The strain along [1-100] under uniaxial stress is varied for WMoSe2S2 (P-3m1). The aim is a minimum direct gap of 1.37 eV, with a tolerance of 0.01 eV. VASP 6.6.1 computes each run with r2SCAN+D3(BJ). The search is limited to the settings -1, -0.5, 0, +0.5 and +1 %.

First run: at -1 %, the value is 1.45 eV. An extreme setting was tried first. The value there is too high. Only one direction is left open. Setting 0 % is run next. It yields 1.40 eV.

From the last two runs, a straight line gives about +0.60 %. We take +0.5 %, the nearest setting. It returns 1.37 eV. 1.37 eV is close enough to 1.37 eV. The search ends at +0.5 %, after three runs.